### Finding a crystal with a given degree of spin polarisation near the Fermi level among crystals of space group I4/mmm

The question is which of 13 crystals of space group I4/mmm has a degree of spin polarisation near the Fermi level of 93.52 % within 3.00 %. To answer it, we calculate the degree of spin polarisation near the Fermi level with PBEsol in SIESTA, taking the candidates one by one. Before these calculations were made, the crystal structures had been relaxed with a different method, PBE. The table below lists the mean atomic mass of every candidate, which is known in advance.

| candidate | mean atomic mass (u) |
|---|---|
| AlCo2Cu2 | 54.39 |
| Fe2Pd3 | 86.19 |
| Fe2Ni3 | 57.55 |
| FeNi3 | 57.98 |
| Fe4Co3Ni | 57.36 |
| Mn3Fe2 | 55.30 |
| MgTi2O4 | 26.29 |
| LaMnPb2 | 152.06 |
| Fe2Cu3Pt2 | 98.93 |
| KFe2As2 | 60.13 |
| BaMnPb2 | 151.67 |
| Ca2CrO4 | 28.02 |
| LaMn2Si2 | 60.99 |

Among crystals of space group I4/mmm, a higher mean atomic mass has mostly gone together with a lower degree of spin polarisation near the Fermi level in earlier results. We use this trend to decide which candidate to try next.

The first candidate is Fe2Pd3, and the calculation gives a degree of spin polarisation near the Fermi level of 73.54 %.

To raise the result, a candidate with a lower mean atomic mass is selected: FeNi3 (57.98 u), giving 68.37 %.

The result for FeNi3 moved away from the target, against the rule of thumb, so the mean atomic mass is evidently not all that counts. We nevertheless continue the search. Since the value is too low, the search turns to a lower mean atomic mass, choosing MgTi2O4 (26.29 u). It gives 95.03 %.

That falls within the tolerance, so the search ends here with this crystal after three runs.